## Tuning the bulk modulus of ScRu (CsCl type) by share of Ru replaced by Al

Which share of Ru replaced by Al gives ScRu (CsCl type) a bulk modulus of 106 GPa, within 3 GPa? Runs with PET-OMat-S in UPET 0.3.1 settle it. The available settings are 0, 25, 50, 75 and 100 %, and no others can be run.

At 0 % the result is 137 GPa. Starting at the extreme setting left a value that is too high. Every remaining setting lies on one side. The next run uses 50 % and gives 105 GPa.

Close enough to the target. Search finished after two runs. Interpolation puts the exact value of 106 GPa at about 48.4 %.